We searched 11 crystals that contain indium for one with a maximum zone-centre phonon frequency without LO shift of 502.02 cm⁻¹, within 20.00 cm⁻¹. Each candidate was calculated in turn with LDA in SIESTA.

The candidates and their mean nearest-neighbour distance, taken from earlier calculations, are given below.

| candidate | mean nearest-neighbour distance (Å) |
|---|---|
| In2Cd (antifluorite) | 2.9197 |
| InTlPt (half-Heusler) | 2.7839 |
| InB3As4 (P-43m) | 2.1950 |
| InBSbN (R3m) | 1.8843 |
| InAuPd2 (P4/mmm) | 2.7960 |
| InC (wurtzite) | 2.1743 |
| In2PN (P3m1) | 2.2605 |
| Sc4InN5 (C2/m) | 2.1914 |
| InTlP2 (R3m) | 2.5516 |
| Ga3InAs4 (P-43m) | 2.4779 |
| In3AuP2Te2 (P-4m2) | 2.6062 |

Earlier results for crystals that contain indium show that those with a larger mean nearest-neighbour distance mostly have a lower maximum zone-centre phonon frequency without LO shift. We used this to guide the choice.

The first calculation, for InTlPt, gives 134.29 cm⁻¹.

To raise the result, we chose In2PN, whose mean nearest-neighbour distance is smaller (2.2605 Å). This gives 493.34 cm⁻¹.

This is the crystal that was sought.